I want to find which of 9 crystals of space group R-3m that contain hafnium has a density of states near the Fermi level of 1.38 states/eV per atom, within 0.01 states/eV per atom. I calculate the density of states near the Fermi level for one candidate at a time with LDA in GPAW.

From earlier calculations I already have the mean nearest-neighbour distance of each candidate:

```
candidate  mean nearest-neighbour distance (Å)
Hf2CN                                    2.259
Hf2Si                                    2.564
HfTaC2                                   2.229
Hf2BC                                    2.311
ZrHfC2                                   2.299
ZrHf                                     3.101
HfWC2                                    2.195
Hf2PC                                    2.377
Hf2AsC                                   2.398
```

For crystals of space group R-3m that contain hafnium, earlier results suggest that when the mean nearest-neighbour distance is larger, the density of states near the Fermi level is mostly higher as well. That guides my next pick.

Candidate 1 is Hf2Si. Result: 0.37 states/eV per atom.

That falls short, so I went to a larger mean nearest-neighbour distance with ZrHf (3.101 Å): 1.38 states/eV per atom.

Good enough: this crystal meets the target, and it took two runs.